Finding the biaxial strain in its plane at which GaS (single layer) reaches a target ionisation energy

The task is set for GaS (single layer). At which biaxial strain in its plane does its ionisation energy come to 6.873 eV, within 0.020 eV? Calculations with HSE06@PBE in GPAW are used to answer this. For the structures, an earlier relaxation with PBEsol was used. Calculations can be carried out at -3, -1.5, 0, +1.5 and +3 %, and at no other settings.

A first run at 0 % gives 6.766 eV.

The value is too low. Which way to go cannot be told from one run. A second run at +3 % gives 6.580 eV.

A straight line through the last two runs reaches the target at about -1.7 %. The nearest available setting is -1.5 %. It gives 6.877 eV.

The tolerance is met, so no further runs are needed.